### Locating the uniaxial strain along x at which AlN (wurtzite) attains a given energy above the undeformed crystal

The task is to find the uniaxial strain along x that brings the energy above the undeformed crystal of AlN (wurtzite) to 7.3 meV/atom within 0.5 meV/atom. To this end, calculations were performed with LDA in the unnamed code. It should be noted that results can be obtained only at +0.6, +1.2, +1.8, +2.4 and +3 %.

The initial run was made at +0.6 % and produced 0.5 meV/atom. Because the energy rises as the crystal is deformed further, a value that is too low indicates which side of the range to pursue. The run at +1.8 % was chosen on that basis and yields 4.0 meV/atom. The last step went in the right direction but not far enough, so the next run was made further on, at +2.4 %. It gave 7.0 meV/atom. The result is within the tolerance, so no further runs are required.